Among 12 films that contain germanium, we look for one with a work function of 4.207 eV within 0.040 eV, calculating the work function with PBE in GPAW 26.7.0 for one candidate at a time. For each candidate, the mean nearest-neighbour distance is already known from earlier calculations:

```json
[
  {"candidate": "Si2Ge2SnC(100)", "crystal structure": "Imm2", "film": "7.7 Å", "mean nearest-neighbour distance (Å)": 2.098},
  {"candidate": "Fe3Si2Ge(10-10)", "crystal structure": "–", "film": "7 Å, Ge at the surface", "mean nearest-neighbour distance (Å)": 2.362},
  {"candidate": "HfTiSi2Ge2(110)", "crystal structure": "F222", "film": "8.7 Å", "mean nearest-neighbour distance (Å)": 2.592},
  {"candidate": "Zn3Ge(100)", "crystal structure": "I4/mmm", "film": "8.1 Å", "mean nearest-neighbour distance (Å)": 2.573},
  {"candidate": "GeSn(10-10)", "crystal structure": "NiAs type", "film": "14.2 Å", "mean nearest-neighbour distance (Å)": 2.882},
  {"candidate": "TiTaGe2(010)", "crystal structure": "Amm2", "film": "9.1 Å", "mean nearest-neighbour distance (Å)": 2.663},
  {"candidate": "Ni2Ge(001)", "crystal structure": "Pnma", "film": "7.3 Å", "mean nearest-neighbour distance (Å)": 2.389},
  {"candidate": "Hf3Ge2(100)", "crystal structure": "P4/mbm", "film": "7.2 Å", "mean nearest-neighbour distance (Å)": 2.720},
  {"candidate": "MoGe2(010)", "crystal structure": "Pnma", "film": "7.0 Å", "mean nearest-neighbour distance (Å)": 2.575},
  {"candidate": "W3Si5Ge(010)", "crystal structure": "Imm2", "film": "19.5 Å", "mean nearest-neighbour distance (Å)": 2.596},
  {"candidate": "TiMoSi2Ge2(100)", "crystal structure": "C2", "film": "8.4 Å", "mean nearest-neighbour distance (Å)": 2.561},
  {"candidate": "NaAlGe(100)", "crystal structure": "P4/nmm", "film": "6.3 Å", "mean nearest-neighbour distance (Å)": 2.764}
]
```

Earlier results establish a rule that holds for films that contain germanium: as the mean nearest-neighbour distance rises, the work function mostly falls. This rule steers the search.

1. The first candidate is Fe3Si2Ge(10-10), and its work function comes out as 4.457 eV.
2. We continue with Zn3Ge(100), whose mean nearest-neighbour distance is larger at 2.573 Å, because the last result is too high. This yields 4.189 eV.

The value lies within the tolerance, so this is the crystal in question and no further candidates need checking.